Target for this search: a band gap of 3.49 eV, within 0.20 eV, among 8 crystals that contain aluminium. The candidates are calculated one by one with PBE in FLEUR. Structural relaxation was carried out separately, with PBEsol, before the present calculations.

As a guide, the mean atomic mass of each candidate is tabulated below.

| candidate | structure | mean atomic mass (u) |
|---|---|---|
| Al3Ru | P4/mmm | 45.5 |
| AlCo6Cu | P4/mmm | 55.5 |
| SrZrAl2O6 | R32 | 32.9 |
| Li3AlH6 | R-3 | 5.4 |
| Ti2AlMo | Heusler | 54.7 |
| Al4Pt3Ir | R3 | 110.7 |
| NaAlO2 | R-3m | 20.5 |
| AlGaF6 | R-3 | 26.3 |

The choice is guided by a trend seen in earlier results for crystals that contain aluminium: where the mean atomic mass is higher, the band gap is mostly smaller.

First, Ti2AlMo was calculated, giving 0.00 eV. Too low. Following the rule of thumb, Li3AlH6 was chosen next for its lower mean atomic mass of 5.4 u, and it gave 3.64 eV. This identifies the crystal in question, and no further candidates were examined.